### Adjustment of the strain along [1-100] under uniaxial stress for a chosen transverse strain of HfSe2 (CdI2 type)

Calculations with UPET 0.3.1 at the PET-MAD-S 1.6+D3(BJ) level were used to find the strain along [1-100] under uniaxial stress for which the transverse strain of HfSe2 (CdI2 type) lies within 0.03 % of 0.27 %. I could run the calculations only at the following settings: -1.6, -0.8, +0.8 and +1.6 %.

The starting point was +1.6 %, where the value came out as -0.31 %.

The last result was too low, and because a crystal that is stretched in one direction usually shrinks across it, the following run used -0.8 %. It returned 0.12 %.

The last two runs, joined by a straight line, point to about -1.64 %. I therefore calculated at -1.6 % and obtained 0.25 %.

This is within the tolerance, so the search ended there after three runs.